Goal: among 10 films with (110) faces that contain oxygen, find one whose electron affinity is 4.68 eV within 0.06 eV. Method: PBEsol calculations in Quantum ESPRESSO, one candidate after another.

Earlier calculations give the band gap of each candidate, as listed below.

```json
[
  {"candidate": "ZnO(110)", "crystal structure": "zinc blende", "film": "6.4 Å", "band gap (eV)": 1.357},
  {"candidate": "Zn2CdO3(110)", "crystal structure": "I4/mmm", "film": "4.5 Å", "band gap (eV)": 0.418},
  {"candidate": "HfTiO4(110)", "crystal structure": "C2/m", "film": "3.6 Å", "band gap (eV)": 3.794},
  {"candidate": "ZrSiO4(110)", "crystal structure": "F-43m", "film": "11.7 Å", "band gap (eV)": 1.199},
  {"candidate": "GaPO4(110)", "crystal structure": "C222_1", "film": "9.9 Å", "band gap (eV)": 3.944},
  {"candidate": "ScTaO4(110)", "crystal structure": "I4_1md", "film": "4.8 Å", "band gap (eV)": 4.342},
  {"candidate": "SnO2(110)", "crystal structure": "rutile", "film": "13.5 Å", "band gap (eV)": 0.849},
  {"candidate": "Si3SO5(110)", "crystal structure": "–", "film": "11 Å, S at the surface", "band gap (eV)": 2.993},
  {"candidate": "HfSiO4(110)", "crystal structure": "I4_1/amd", "film": "11.6 Å", "band gap (eV)": 4.604},
  {"candidate": "In2Si2O7(110)", "crystal structure": "C2/m", "film": "5.2 Å", "band gap (eV)": 2.139}
]
```

For films with (110) faces that contain oxygen, earlier results give a useful rule: when the band gap is larger, the electron affinity is mostly smaller. The choice below follows this rule.

We start with ScTaO4(110), which gives 3.64 eV. The result is below the target. The next choice is a crystal with a smaller band gap: Si3SO5(110), at 2.993 eV. It gives 4.08 eV. From the last two results, a straight line points to a band gap near 1.153 eV. ZrSiO4(110) is nearest among those left, with 1.199 eV, and gives 4.33 eV. Too low. Following the rule of thumb, we pick Zn2CdO3(110), with a smaller band gap of 0.418 eV. The result is 4.66 eV. This result is within the tolerance, so this is the crystal being sought.